### Uniaxial strain along z needed to reach a target volume per atom in Rh (fcc)

Using r2SCAN in the unnamed plane-wave code, we determine at which uniaxial strain along z the volume per atom of Rh (fcc) comes to 13.53 Å³, within 0.02 Å³. The runs were limited to -3, -2.5, -2, -1.5, -1, -0.5 and 0 %, and any answer has to be chosen from among these settings.

The search starts at -2 %, and the value there is 13.46 Å³. The value so far is too low. Since stretching a crystal usually gives it more volume, the next setting to try is -0.5 %, which gives 13.67 Å³. Drawing a straight line through the last two points gives about -1.50 % for the target. The nearest setting we can use is -1.5 %. It gives 13.53 Å³. This is close enough to 13.53 Å³ to stop, after three runs in total.